For GaSb (zinc blende), which share of Sb replaced by P gives a shear modulus of 49.6 GPa, within 2.0 GPa? We answer this with calculations in VASP, using PBEsol. A run may be requested at 0, 25, 50, 75 and 100 %, but not at any other setting.

At 75 %, the starting point, the result is 45.2 GPa.

The result falls short of the target, but it does not tell us which way to go. A second run at 100 % gives 53.2 GPa.

The target of 49.6 GPa lies between the results for 75 % and 100 %, which are neighbouring settings, yet neither result falls within the tolerance. The closer of the two is 100 %, with 53.2 GPa. A straight line between the two results reaches the target at about 89 %.